This search looked for the biaxial strain in the (001) plane that brought the mean nearest-neighbour distance of C (diamond) to 1.533 Å, with a tolerance of 0.002 Å, using r2SCAN+D3(BJ) in VASP 6.6.1. Only the settings -2.4, -1.2, 0, +1.2 and +2.4 % were available for the runs.

The first run, at +1.2 %, gave 1.550 Å. At this point the result was too high. It is known that stretching a crystal usually moves its atoms apart. The search therefore moved to 0 %, which gave 1.539 Å.

From the last two runs, a linear estimate placed the target near −0.7 %. The nearest available setting, −1.2 %, gave 1.528 Å. No setting satisfied the tolerance. The results for the neighbouring settings −1.2 % and 0 % enclosed the target of 1.533 Å, and the closer one was for −1.2 %, at 1.528 Å. A straight line through both results crossed the target at about −0.7 %.